At what biaxial strain in the (001) plane does the density of Si (diamond) come to 2.308 g/cm³, within 0.006 g/cm³? I answered this with PBE calculations in ABINIT. Only a fixed set of settings was available for the calculations, namely -2, -1, 0, +1 and +2 %, so the answer has to be one of these.

At 0 %, the first calculation gives 2.282 g/cm³. It is known that stretching a crystal usually lowers its density. As the result up to this point was too low, this pointed towards -2 %, which gave 2.341 g/cm³.

A straight line through the last two runs reaches the target at about -0.9 %. The nearest available setting is -1 %, which gives 2.311 g/cm³. This is within the tolerance, so the search ended here.